PBEsol calculations in VASP 6.6.1, one candidate at a time, are used to find which of 11 crystals of four elements has a volume per atom of 23.68 Å³ to within 0.60 Å³.

Known mean atomic mass of each candidate:

```
candidate           mean atomic mass (u)
Al2Ni2Cu3Ag (Pmm2)                    59
BaAl2SnO6 (P4/mmm)                    41
La2GaInNi8 (P-6m2)                    78
ZnSnSeS (P3m1)                        74
FeNiAgPb (P4mm)                      107
KLaHf2S6 (P4/mmm)                     73
TiVW2O8 (Cmm2)                        50
YAl2GaO6 (Cm)                         31
Al5InAs2P4 (P1)                       44
Zr2HfVO8 (Amm2)                       45
GaIn5Sb3As3 (Pm)                     103
```

The choice of candidates follows a trend seen earlier for crystals of four elements. Those with a higher mean atomic mass mostly have a larger volume per atom.

Run 1, ZnSnSeS: 25.13 Å³. Too high. KLaHf2S6, whose mean atomic mass is 73 u, is lower in mean atomic mass and gives 23.50 Å³. This crystal matches the target within the tolerance, which ends the search after two runs.